The question is at which biaxial strain in the (001) plane the minimum direct gap of Zn2SiGeN4 (Pc) reaches 2.89 eV, within 0.02 eV. Calculations with PBEsol in VASP 6.6.1 answer it. Values can be obtained at -2, -1, 0, +1 and +2 %, but not in between.

At 0 %, the first run gives 2.74 eV. The value is too low. The direction is not yet known. A second run at -1 % gives 2.82 eV. A linear estimate from the last two runs puts the target near -1.9 %. The closest available setting is -2 %, which gives 2.89 eV. With this, the target is reached. Three runs were needed in total.